# Screening crystals that contain germanium by effective electron mass

Among 11 crystals that contain germanium, we look for one with an effective electron mass of 0.29 mₑ within 0.02 mₑ, calculating the effective electron mass with r2SCAN+rVV10 in the unnamed code for one candidate at a time.

The table below collects the minimum direct gap of every candidate from earlier calculations.

| candidate | structure | minimum direct gap (eV) |
|---|---|---|
| GeO2 | P6_222 | 4.097 |
| Ge7SnSe8 | Cm | 1.014 |
| Cu2GeSe2S | Cmc2_1 | 0.336 |
| SiGeO4 | P6_3mc | 5.062 |
| GeBiSb3S7 | P3m1 | 0.649 |
| GeS | Pnma | 1.270 |
| Ge3N4 | P6_3/m | 2.691 |
| TiNiGe | half-Heusler | 1.653 |
| ZrTiGe2O6 | I4mm | 2.889 |
| Cs2GePbI6 | Fm-3m | 1.014 |
| SiGeS4 | P-4m2 | 2.114 |

For crystals that contain germanium, earlier results link a larger minimum direct gap to a mostly larger effective electron mass, and the search relies on this link.

The search starts at Ge7SnSe8, whose effective electron mass is 0.24 mₑ.

The result is too low. A larger minimum direct gap points to GeS, with 1.270 eV, and the calculation gives 0.30 mₑ.

With this value within the tolerance, the search has found its crystal after two runs.